This section asks which biaxial strain in the (10-10) plane gives SiO2 (P6_222) a strain normal to the plane of -3.32 %, within 0.30 %, and answers it with BKS calculations in LAMMPS 22 Jul 2025. Calculations can be done at -3, -1.5, +1.5 and +3 % and at no other setting.

The first value, obtained at -3 %, is 3.41 %. It is known that a crystal that is stretched in a plane usually gets thinner across it. With the current value too high, the search continues at -1.5 %, which yields 1.71 %. A straight line through the last two runs reaches the target at about +2.9 %. The nearest setting available is +3 %, which gives -3.48 %. With this value the target of -3.32 % is met, and no further run is needed.